At which strain along [1-100] under uniaxial stress does the minimum direct gap of Zn2SeS (R3m) reach 1.05 eV, to within 0.01 eV? Calculations with LDA in VASP can answer that. Before these calculations, the crystal structures had been relaxed with PBE. The calculations can only be run at a fixed set of settings: 0, +0.75, +1.5 and +2.25 %.

The search opens at 0 %, with a result of 1.15 eV. With the first run at a limit of the range and its value too high, the remaining candidates all lie on one side. Trying +0.75 % next gives 1.11 eV. That was a move in the right direction, only too short. A run further on, at +1.5 %, yields 1.08 eV. Going by a straight line through the last two runs, the target should be near +2.25 %. The nearest setting, +2.25 %, produces 1.05 eV. That meets the target within the tolerance, so no further runs are needed.